# Screening crystals of space group P4mm that contain platinum for a given volume per atom

Problem: which of 11 crystals of space group P4mm that contain platinum has a volume per atom of 13.141 Å³ within 0.100 Å³? The volume per atom is calculated one candidate at a time with SevenNet-l3i5 in SevenNet.

The mean atomic mass of each candidate is already known and is listed below.

\begin{tabular}{lr}
\hline
candidate & mean atomic mass (u) \\
\hline
PdPt2Si3 & 96.8 \\
TiAlPtW & 113.4 \\
Co2PdPt & 104.8 \\
MnFeNi3Pt3 & 109.0 \\
Al3CoNiPt & 65.6 \\
TiAlCoPt & 82.2 \\
AlAgPtIr & 130.5 \\
Fe3NiPtIr & 102.3 \\
Mn3CoNiPt & 79.6 \\
Fe2Pd3Pt3 & 127.0 \\
Fe3NiPtRu & 87.1 \\
\hline
\end{tabular}

For crystals of space group P4mm that contain platinum, earlier results indicate that the volume per atom is mostly larger where the mean atomic mass is higher. The search uses this as a guide.

Starting with Co2PdPt, the calculated volume per atom is 13.589 Å³. The value is above the target, which calls for a lower mean atomic mass. PdPt2Si3, at 96.8 u, gives 14.789 Å³. Deviation: the result for PdPt2Si3 lies further from the target, although its mean atomic mass suggested otherwise. The mean atomic mass is not decisive by itself. The search is continued. Since the value lies above the target, Al3CoNiPt is chosen for its lower mean atomic mass of 65.6 u. It yields 12.857 Å³. Too low. Next: Mn3CoNiPt, with a higher mean atomic mass (79.6 u). Result: 13.161 Å³. The tolerance is met, and this crystal is the one looked for. The search took four runs.